Finding the right strain along [001] under uniaxial stress for a chosen density in MnCoNi3Pd3 (P4mm)

Calculations with PET-OMat-S, run in UPET 0.3.1, are used to find the strain along [001] under uniaxial stress that brings the density of MnCoNi3Pd3 (P4mm) to 9.818 g/cm³, allowing 0.005 g/cm³ either way. Any answer has to come from a short list, since runs are available at -2, -1, 0, +1 and +2 % and nowhere in between.

The first run, at 0 %, gives 9.772 g/cm³. Because stretching a crystal usually lowers its density, a value that is too low points towards −1 %. Running that setting yields 9.796 g/cm³. A linear estimate from the last two runs points to roughly −1.9 %, so the next run is at −2 %, the nearest available, giving 9.817 g/cm³. That settles it: −2 % gives 9.817 g/cm³, close enough to 9.818 g/cm³, after three runs.